# Search over biaxial strain in the (001) plane for a target volume per atom of Zn3HgS4 (P-4m2)

At which biaxial strain in the (001) plane does the volume per atom of Zn3HgS4 (P-4m2) reach 20.758 Å³, within 0.040 Å³? This is determined by calculations with PBEsol in the unnamed code. Only the settings -2.4, -1.2, 0, +1.2 and +2.4 % are available for calculation.

At 0 %, 20.601 Å³ is obtained. Result so far: too low. It is known that stretching a crystal usually gives it more volume. Accordingly, +2.4 % was run next and gave 20.930 Å³. The linear estimate is about +1.1 %. Nearest setting: +1.2 %. Result: 20.773 Å³. This is within the tolerance, and the search ends.

The runs are summarised in the following table, in order of execution.

<table>
<tr><th>strain (%)</th><th>volume per atom (Å³)</th></tr>
<tr><td>0</td><td>20.601</td></tr>
<tr><td>2.4</td><td>20.930</td></tr>
<tr><td>1.2</td><td>20.773</td></tr>
</table>